# Finding the pressure that gives Mg2Pb (antifluorite) a chosen density

In this part I wanted to find out at which pressure the density of Mg2Pb (antifluorite) reaches 6.0 g/cm³, within 0.1 g/cm³. To answer this I ran calculations with r2SCAN in GPAW. The settings available to me were 0, 2, 4 and 6 GPa, and no others.

At 0 GPa, where I began, the value came out as 5.3 g/cm³. The value so far was too low. Since pressure raises the density, I moved to 2 GPa, which gave 5.6 g/cm³. I drew a straight line through my last two results, which crosses the target near 4.7 GPa. The nearest setting available was 4 GPa, giving 5.8 g/cm³. From a linear estimate based on the last two runs, the target should be at about 6.0 GPa. I ran the closest available setting, 6 GPa, and got 6.0 g/cm³. Because this result is within the tolerance of the target, I did not need any further runs.

I have collected every run in the following table, keeping the order in which they were done.

```
pressure (GPa),density (g/cm³)
0,5.3
2,5.6
4,5.8
6,6.0
```